## ZnCu2SiTe4 (I-42m): finding the biaxial strain in the (110) plane that gives a target mean nearest-neighbour distance

At which biaxial strain in the (110) plane does the mean nearest-neighbour distance of ZnCu2SiTe4 (I-42m) come to 2.5326 Å, within 0.0030 Å? This is determined here by calculations with r2SCAN, carried out in VASP. Runs can be performed at -3, -1.5, 0, +1.5 and +3 %, and at no settings in between.

The first run, at 0 %, gives 2.5702 Å.
At this point the result is too high. It is known that stretching a crystal usually moves its atoms apart. This points the search toward -1.5 %, where the value is 2.5510 Å.
A straight line through the last two runs reaches the target at about -2.9 %. The nearest available setting is -3 %, which gives 2.5341 Å.
This is within the tolerance of the target, so the search ends here.

The following table gathers every run from the preceding description, in chronological order.

```
strain (%)  mean nearest-neighbour distance (Å)
0                                        2.5702
-1.5                                     2.5510
-3                                       2.5341
```